This search targets a shear modulus of 18 GPa, within 3 GPa, among 8 crystals of space group Cm. Each candidate is calculated separately with MACE-MPA-0 in MACE. The candidates and their volume per atom, as obtained in earlier calculations, are:

```json
[
  {"candidate": "LuGa2InO6", "volume per atom (Å³)": 12.425},
  {"candidate": "Al5SbAs4", "volume per atom (Å³)": 24.426},
  {"candidate": "Nb3Co5Ni3", "volume per atom (Å³)": 12.615},
  {"candidate": "ZnHg3Se4", "volume per atom (Å³)": 29.021},
  {"candidate": "Co4NiCu", "volume per atom (Å³)": 11.098},
  {"candidate": "Sc3Ga2InN6", "volume per atom (Å³)": 11.077},
  {"candidate": "Al2Ga2InAs2P3", "volume per atom (Å³)": 22.891},
  {"candidate": "Si8GeSnPb2", "volume per atom (Å³)": 24.666}
]
```

Among crystals of space group Cm, previous calculations indicate that those with a larger volume per atom tend to have a lower shear modulus. The search uses this trend.

Starting with Sc3Ga2InN6, we obtain a shear modulus of 104 GPa. Too high: the next candidate needs a larger volume per atom. Si8GeSnPb2, at 24.666 Å³, yields 27 GPa. This is too high, so a crystal with a larger volume per atom follows: ZnHg3Se4, with 29.021 Å³. It gives 14 GPa. The search ends without a match. The results so far and the guiding rule place the wanted crystal at a volume per atom between 24.666 Å³ and 29.021 Å³, yet no untried candidate lies in that interval. The closest result, 14 GPa, belongs to ZnHg3Se4.